Task: among 9 crystals of space group Amm2, identify one whose Fermi velocity is 4.488 ×10⁵ m/s to within 0.300 ×10⁵ m/s. The Fermi velocity is obtained with r2SCAN calculations in the unnamed code, one crystal at a time. Structural relaxation had been carried out beforehand with PBEsol. The mean atomic mass, already known for each candidate, is listed below.

```
candidate  mean atomic mass (u)
InAgSn                      114
CaZrSi2                      47
LuNiC2                       64
BaZrSi2                      71
Ga3Au                       102
VMnB2                        32
TaMnB2                       64
YNiC2                        43
LaNiC2                       55
```

We are guided by earlier results for crystals of space group Amm2: where the mean atomic mass is higher, the Fermi velocity is mostly higher as well.

The calculation for YNiC2, taken first, gives 4.014 ×10⁵ m/s. Since the value falls short of the target, we choose a higher mean atomic mass: CaZrSi2 (47 u), which gives 4.514 ×10⁵ m/s. The result agrees with the target of 4.488 ×10⁵ m/s within the tolerance, so this is the crystal sought.